Here we search 12 films with (110) faces that contain oxygen for an ionisation energy of 8.28 eV, to within 0.10 eV. Each candidate is calculated in turn with LDA, using Quantum ESPRESSO 7.5. The table below shows each candidate's band gap, as found in earlier calculations.

```
candidate     crystal structure                     film  band gap (eV)
CdO(110)                      –  14 Å, Cd at the surface            0.2
MgCd3O4(110)                  –  14 Å, Mg at the surface            0.4
NbBO4(110)             I4_1/amd                    8.7 Å            2.8
HfO2(110)                rutile                   13.5 Å            3.6
MgV2O6(110)                C2/m                   12.7 Å            2.5
Si4SO7(110)                   –   12 Å, S at the surface            3.0
MgZnO2(110)              P4/mmm                   12.6 Å            1.4
ZrSiO4(110)            I4_1/amd                    4.6 Å            3.9
HfSiO4(110)            I4_1/amd                    4.6 Å            4.0
SiO2(110)                rutile                   11.8 Å            4.1
Cu3AgO2(110)               Cmce                    8.7 Å            0.3
MgO(110)                      –   8 Å, Mg at the surface            2.9
```

Among films with (110) faces that contain oxygen, a larger band gap has mostly gone with a higher ionisation energy in earlier results. That is used here to pick candidates.

Candidate one is ZrSiO4(110), and it gives 8.06 eV.

Below target. Next is SiO2(110), chosen for its larger band gap (4.1 eV), and it gives 8.23 eV.

That is a match, which ends the search after two runs.